Target: a mean nearest-neighbour distance of 2.618 Å for Mn3CdGe2 (P6/mmm), within 0.004 Å. Parameter: share of Mn replaced by Re. Method: MACE-MPA-0 in MACE. Only the settings 33.3, 50, 83.3 and 100 % can be run.

The first run, at 50 %, gives 2.591 Å. The result falls short of the target. A second run at 83.3 %, needed to establish the direction, yields 2.609 Å. The linear estimate is 100 %. The next run is therefore at 100 %, and it gives 2.629 Å. The search ends without a match. Between the adjacent settings 83.3 % and 100 % the result crosses the target of 2.618 Å, yet both results lie outside the tolerance. Best result: 2.609 Å, at 83.3 %. Estimated setting for 2.618 Å by linear interpolation: about 91 %.